Here is our question. At which share of S replaced by Se does the lattice parameter a of Bi2S3 (R-3m) reach 6.977 Å, within 0.010 Å? We answer it with PET-OMat-S+D3(BJ) calculations in UPET. Only the following settings can be chosen for a run: 0, 33.3, 66.7, 83.3 and 100 %.

We begin at 66.7 %. The first run gives 7.111 Å. The target is lower than this. With only one run, the direction is unknown. So we also calculate at 0 %, which yields 6.951 Å. The results at 0 % and 66.7 % bracket the target. We choose 33.3 %, a setting between the two. The result is 7.018 Å. We are left with two neighbouring settings, 0 % and 33.3 %. Their results enclose the target, 6.977 Å. Still, neither is close enough. The best we have is 0 %, which gives 6.951 Å. A linear estimate puts the target at about 13 %.

Let us gather all the runs in one place. The table below shows them in the order they were made.

| share replaced (%) | a (Å) |
|---|---|
| 66.7 | 7.111 |
| 0 | 6.951 |
| 33.3 | 7.018 |